Calculations with MACE-MPA-0 in MACE are used to find out at which biaxial strain in the (001) plane the volume per atom of Al3In2CuO8 (Cm) equals 11.262 Å³, to within 0.007 Å³. Runs are available only at the following settings: -1.5, -1, -0.5 and 0 %.

The starting point is 0 %, and the result there is 11.366 Å³. Because stretching a crystal usually gives it more volume, and the value so far is too high, the workflow moves to -0.5 %. This run gives 11.315 Å³.

A straight line through the last two runs reaches the target at about -1.02 %. The nearest available setting is -1 %, which gives 11.266 Å³. This value matches 11.262 Å³ within the tolerance, which ends the search.